We are looking for a crystal among 17 crystals of space group P4/mmm that contain tungsten with a Young's modulus of 176.05 GPa, give or take 10.00 GPa. Each candidate is calculated in turn with MACE-MPA-0 in MACE 0.3.16. From previous calculations, we already know the formation energy of every candidate. They are listed below.

```json
[
  {"candidate": "NbWSi4", "formation energy (eV/atom)": -0.421},
  {"candidate": "WMoSi2Ge2", "formation energy (eV/atom)": -0.196},
  {"candidate": "NbWSiC", "formation energy (eV/atom)": 0.382},
  {"candidate": "Al5CuWMo", "formation energy (eV/atom)": -0.200},
  {"candidate": "CoRu2W", "formation energy (eV/atom)": -0.017},
  {"candidate": "TiCo6W", "formation energy (eV/atom)": -0.186},
  {"candidate": "TiCu2W", "formation energy (eV/atom)": 0.146},
  {"candidate": "TiNi2W", "formation energy (eV/atom)": -0.092},
  {"candidate": "TaWSi2Ge2", "formation energy (eV/atom)": -0.173},
  {"candidate": "TaAl5CuW", "formation energy (eV/atom)": -0.161},
  {"candidate": "Ta2CuW", "formation energy (eV/atom)": 0.021},
  {"candidate": "NbW3C4", "formation energy (eV/atom)": 0.044},
  {"candidate": "Al5PtW2", "formation energy (eV/atom)": -0.152},
  {"candidate": "NiWSi2", "formation energy (eV/atom)": -0.177},
  {"candidate": "CoPtW6", "formation energy (eV/atom)": 0.114},
  {"candidate": "TaNb2WC4", "formation energy (eV/atom)": -0.379},
  {"candidate": "Ta2RuW", "formation energy (eV/atom)": -0.290}
]
```

Earlier results for crystals of space group P4/mmm that contain tungsten show that those with a higher formation energy mostly have a lower Young's modulus. We use that to pick the next candidate.

1. The first candidate, Ta2CuW, gives 207.85 GPa.
2. That is too high. The next candidate, CoPtW6, has a higher formation energy (0.114 eV/atom) and gives 176.60 GPa.

The result falls inside the tolerance, so this crystal is the one we were after.